### Tuning the strain normal to the plane of Ti2CoSi (F-43m) by biaxial strain in the (001) plane

The aim is to find the biaxial strain in the (001) plane at which Ti2CoSi (F-43m) has a strain normal to the plane of 2.29 % to within 0.20 %. Each run is a PBE calculation in GPAW. Runs are restricted to -2, -1, +1 and +2 %, with no intermediate settings possible.

We start at +2 % and obtain -1.87 %.

The search moves to +1 %, because the value is too low and a crystal that is stretched in a plane usually gets thinner across it. The result there is -0.97 %.

By a linear estimate, the target lies at about -2.6 %. The next run uses -2 %, the nearest available, and gives 2.30 %.

The tolerance is met, and the search concludes.